## Finding the biaxial strain in the (001) plane that gives K3AuO (Pm-3m) a set volume per atom

The question is which biaxial strain in the (001) plane brings the volume per atom of K3AuO (Pm-3m) to 27.198 Å³, within 0.030 Å³. Each run uses MACE-MPA-0+D3(BJ) in MACE. Available settings for runs: -1.5, -1, -0.5 and 0 %, and none in between.

Run one: 0 %, with 27.605 Å³.
The current value is too high. As stretching a crystal usually gives it more volume, the search steps to -1 % and obtains 27.204 Å³.
That meets the target of 27.198 Å³ within tolerance. The search stops here, after two runs.